### Finding the thickness of a film with (001) faces that gives YbS (rock salt) the desired electron affinity

The search described below seeks the thickness of a film with (001) faces at which YbS (rock salt) has an electron affinity of 3.03 eV, within 0.02 eV, with every run done with SCAN in VASP. The calculations start from structures that had already been relaxed with r2SCAN. Runs are available at 8.5, 11.3, 14.1 and 17 Å and at no other settings, which means the setting in question can only be one of these.

A first calculation at 14.1 Å yields 2.96 eV. Since the value is too low and one run cannot indicate the direction, a second calculation is carried out at 11.3 Å, with a result of 2.87 eV. The change took the value further from the target, so the next setting, 17 Å, lies on the other side. It gives 3.03 eV. The result is within the tolerance of the target, which concludes the search.